Using PBE in ABINIT 10.8.3, we will search for the strain along the line at right angles to a shortest lattice vector under uniaxial stress at which the minimum direct gap of GeS (single layer) comes to 1.475 eV, allowing a deviation of 0.009 eV. The structures used here were relaxed beforehand with a different method, PBEsol. You cannot pick any value you like here. Runs are possible at -1.2, 0, +1.2 and +2.4 %, and at no other settings.

The first calculation, at 0 %, gives 1.535 eV. Since the result is too high and a single run cannot show the direction, we try +1.2 % next, which gives 1.577 eV. From the last two runs, a linear estimate puts the target at roughly −1.7 %. We take −1.2 %, the nearest available setting, and obtain 1.474 eV. We are now within the tolerance, which ends the search after three runs.